Cr (bcc): finding the pressure that gives the wanted elastic constant C11

This report tracks a search: we vary the pressure for Cr (bcc) until its elastic constant C11 reaches 456.87 GPa within 3.00 GPa, calculating with PET-OMAD-S in UPET 0.3.1. At present the workflow accepts just the settings 0, 2, 4, 6 and 8 GPa.

Our first run uses 0 GPa and returns 429.61 GPa. Because the first run starts at the end of the available range and falls short of the target, the search continues only on the remaining side. Setting 4 GPa follows and yields 454.98 GPa. This is within the tolerance, so the search ends.